Here I determine the pressure at which PbBi5 (P-62m) reaches a change in volume per atom of −2.271 %, within 0.300 %, by calculation with PBEsol in VASP. Runs are only possible at 1.5, 3, 4.5 and 6 GPa.

At 3 GPa I obtain −4.542 %. Since the result is too low and a single run shows no direction, I add a run at 1.5 GPa. It yields −2.397 %. This is within the tolerance, so the search ends here after two runs.